Among 9 crystals of space group P4/mmm, one with a c-axis Drude plasma energy of 5.0 eV is wanted, to within 0.1 eV. The c-axis Drude plasma energy is obtained for each candidate in turn with r2SCAN+rVV10, using the unnamed plane-wave code. For each candidate, the Fermi velocity is already known from previous calculations and is tabulated below.

<table>
<tr><th>candidate</th><th>mean Fermi velocity (×10⁵ m/s)</th></tr>
<tr><td>AlCuRh2</td><td>2.9</td></tr>
<tr><td>AlCuPt2</td><td>6.6</td></tr>
<tr><td>NbAlRh2</td><td>6.1</td></tr>
<tr><td>CuW</td><td>5.2</td></tr>
<tr><td>AlCuPd2</td><td>7.4</td></tr>
<tr><td>RhW</td><td>8.0</td></tr>
<tr><td>IrW</td><td>8.5</td></tr>
<tr><td>CoW</td><td>6.1</td></tr>
<tr><td>AlNi2Cu</td><td>4.7</td></tr>
</table>

In earlier results for crystals of space group P4/mmm, a higher c-axis Drude plasma energy was mostly found where the Fermi velocity was higher. This relation, limited to crystals of space group P4/mmm, is used to select candidates. The first calculation, for AlCuPd2, yields 6.0 eV. This is too high, so the next candidate has a lower Fermi velocity: CuW, with 5.2 ×10⁵ m/s. It gives 5.2 eV. Joining the last two results by a straight line gives a Fermi velocity of about 4.6 ×10⁵ m/s for the target. AlNi2Cu, with 4.7 ×10⁵ m/s, is the closest of those remaining and gives 5.0 eV. The search therefore ends here, after three runs, with this crystal as the answer.